# Target longitudinal speed of sound among crystals of three elements

The question is which of 13 crystals of three elements has a longitudinal speed of sound of 4.726 km/s, within 0.200 km/s. The longitudinal speed of sound is calculated for one candidate at a time with PBEsol in VASP.

From earlier calculations, the following values of mean nearest-neighbour distance are available for the candidates:

<table>
<tr><th>candidate</th><th>structure</th><th>mean nearest-neighbour distance (Å)</th></tr>
<tr><td>TlBiTe2</td><td>R-3m</td><td>3.1885</td></tr>
<tr><td>BaCd2Sb2</td><td>P-3m1</td><td>2.9979</td></tr>
<tr><td>SiSn3O8</td><td>P2</td><td>1.9011</td></tr>
<tr><td>NbInPt</td><td>half-Heusler</td><td>2.6833</td></tr>
<tr><td>MgHfSe3</td><td>R-3</td><td>2.6367</td></tr>
<tr><td>GaCuAg</td><td>P3m1</td><td>2.6016</td></tr>
<tr><td>Ta3AlC</td><td>Pm-3m</td><td>2.3028</td></tr>
<tr><td>B2SbAs</td><td>P-4m2</td><td>2.1408</td></tr>
<tr><td>AlGa3Sb4</td><td>R3m</td><td>2.6504</td></tr>
<tr><td>VCo2Sn</td><td>Heusler</td><td>2.5701</td></tr>
<tr><td>Au3AsS3</td><td>R3c</td><td>2.3083</td></tr>
<tr><td>HfMoSi</td><td>Ima2</td><td>2.5954</td></tr>
<tr><td>Sc3BBi</td><td>Pm-3m</td><td>2.5072</td></tr>
</table>

Earlier results for crystals of three elements show that those with a larger mean nearest-neighbour distance mostly have a lower longitudinal speed of sound. This was used to guide the choice of candidates.

A first calculation for B2SbAs yields 6.659 km/s. Too high a value is found, so the search moves to a larger mean nearest-neighbour distance. For HfMoSi, with 2.5954 Å, 5.723 km/s is obtained. Following a straight line through the last two results, a mean nearest-neighbour distance of about 3.0796 Å should fit. BaCd2Sb2, with 2.9979 Å, is the nearest remaining and gives 3.129 km/s. The linear estimate from the last two results is a mean nearest-neighbour distance of about 2.7501 Å. The remaining candidate nearest to that is NbInPt, at 2.6833 Å, and it gave 4.763 km/s. This crystal matches the target of 4.726 km/s within the tolerance and is taken as the result of the search.